Which of 15 crystals of three elements has a transverse speed of sound of 1.46 km/s, within 0.09 km/s? To find out, I calculated the transverse speed of sound of the candidates one at a time with SevenNet-0+D3(BJ) in SevenNet 0.13.0. For each candidate, the mean nearest-neighbour distance has been calculated previously and is given in the following table.

| candidate | structure | mean nearest-neighbour distance (Å) |
|---|---|---|
| Al5As4P | R3m | 2.4211 |
| ScInO3 | R3m | 2.0917 |
| ScNbAs2 | P-6m2 | 2.6245 |
| Al2AsP | R3m | 2.3792 |
| MnCdSe2 | R3m | 2.5497 |
| AlIn3O6 | R3 | 2.0076 |
| HfNbO4 | C2/m | 1.9770 |
| AlGa4As5 | R3m | 2.4551 |
| SnSiO4 | P2 | 1.7197 |
| ZrHf3Se8 | P-42m | 2.6891 |
| In5Sb4As | Imm2 | 2.7623 |
| Ga5As4P | R3m | 2.4232 |
| Li8GeO6 | R-3 | 1.9096 |
| TiSiO4 | F-43m | 1.6581 |
| HfCdO3 | R3c | 2.0940 |

In earlier results for crystals of three elements, the mean nearest-neighbour distances and transverse speeds of sound mostly move in opposite directions, a larger mean nearest-neighbour distance going with a lower transverse speed of sound. I used this when choosing among the candidates. I began with HfCdO3, whose transverse speed of sound came out as 2.83 km/s. The result being too high, the next candidate was ScNbAs2, which has a larger mean nearest-neighbour distance (2.6245 Å). It gave 2.22 km/s. As the value was too high, I moved to In5Sb4As, whose mean nearest-neighbour distance of 2.7623 Å is larger. It gave 1.45 km/s. This is the crystal I was looking for, so the search ends here.